### Finding the biaxial strain in the (001) plane at which AlGaInP3 (Imm2) reaches a target volume per atom

Using PBE+D3(BJ) in CP2K 2026.2, I look for the biaxial strain in the (001) plane at which AlGaInP3 (Imm2) reaches a volume per atom of 22.378 Å³, within 0.040 Å³. Available settings: -2, -1, 0, +1 and +2 %. Calculations at other settings are not possible.

My first run is at 0 %. It gives 21.992 Å³. The value so far is too low. Since stretching a crystal usually gives it more volume, I moved to +2 %, which gives 22.404 Å³.

This meets the target within the tolerance, which ends the search after two runs. Exactly 22.378 Å³ would lie at roughly +1.87 %, interpolating between runs.